Task: among 11 crystals that contain silver, find one with an effective electron mass of 0.33 mₑ, within 0.02 mₑ. I compute one candidate at a time, using PBE in FLEUR MaX-R8.1. Earlier calculations give the band gap of each candidate:

```
candidate	structure	band gap (eV)
Sr2InAgO4	P4/mmm	1.17
Ba2LiAgF6	Fm-3m	2.69
NaLi4Ag3S4	P-43m	1.06
Ag2HBr	P4/nmm	1.20
RbAg3O2	P-3m1	1.28
SrAgSeCl	P4/nmm	1.08
TaNbAg2O6	R-3	1.55
Ag3IBr2	P-3m1	0.64
GaAgO2	P6_3/mmc	0.58
Li2AgF3	P6_3/mcm	1.70
LiAgF2	P3m1	1.67
```

Previous results for crystals that contain silver link band gap and effective electron mass. Those with a larger band gap mostly have a larger effective electron mass, and I choose on that basis. First candidate: Li2AgF3. Result: 0.69 mₑ. Too high. Moving to a smaller band gap, the next choice is Ag2HBr (1.20 eV), which yields 0.53 mₑ. That is above the target. Next is NaLi4Ag3S4, with a smaller band gap of 1.06 eV. Result: 0.20 mₑ. Linear estimate: the target lies near a band gap of 1.12 eV. The closest remaining candidate is SrAgSeCl (1.08 eV), which gives 0.22 mₑ. That is below the target. Next is Sr2InAgO4, with a larger band gap of 1.17 eV. Result: 0.30 mₑ. I made five runs in total and found nothing. Judging by those results and the search rule, the wanted band gap lies between 1.17 eV and 1.20 eV. I have no untried candidate there. The closest I got was 0.30 mₑ, for Sr2InAgO4.